Here 8 rhenium-doped crystals that contain sulfur are screened for a change in volume per atom of −0.192 %, with a tolerance of 0.020 %, by calculating one candidate after the other with PET-OMat-S+D3(BJ) in UPET 0.3.1.

From earlier calculations, the distance to the site's neighbours of each candidate is already known:

| candidate | crystal structure | defect | mean distance to neighbours (Å) |
|---|---|---|---|
| SnS2 | Fd-3m | Re-doped, cell of 24 atoms | 2.397 |
| WMo3Se3S5 | Cm | Re-doped, cell of 24 atoms | 2.452 |
| Mo4SeS7 | P3m1 | Re-doped, cell of 48 atoms | 2.447 |
| WMo3S8 | Pmm2 | Re-doped, cell of 24 atoms | 2.393 |
| WMoS4 | P-6m2 | Re-doped, −1% biaxial strain in the (0001) plane, cell of 24 atoms | 2.384 |
| WSeS | P6_3mc | Re-doped, cell of 24 atoms | 2.463 |
| WMoSeS3 | P3m1 | Re-doped, cell of 24 atoms | 2.395 |
| MoSeS | P-3m1 | Re-doped, −3% biaxial strain in the (0001) plane, cell of 24 atoms | 2.440 |

Among rhenium-doped crystals that contain sulfur, earlier results indicate that a larger distance to the site's neighbours usually goes with a smaller change in volume per atom. That trend is used to guide the search. The search begins with Re-doped WMoSeS3, for which the change in volume per atom is 0.088 %. The result is too high, so a crystal whose distance to the site's neighbours is larger comes next. That is Re-doped MoSeS (2.440 Å), which gives 0.173 %. The result for Re-doped MoSeS moved away from the target, against the rule of thumb, so the distance to the site's neighbours is evidently not all that matters. The search continues regardless. Being too high, this calls for a candidate with a distance to the site's neighbours that is larger. Re-doped WMo3Se3S5, at 2.452 Å, gives −0.217 %. Drawing a straight line through the two most recent results suggests a distance to the site's neighbours near 2.451 Å, so the next candidate is Re-doped Mo4SeS7, with 2.447 Å, which yields −0.186 %. This is the crystal we were looking for, so the search stops here.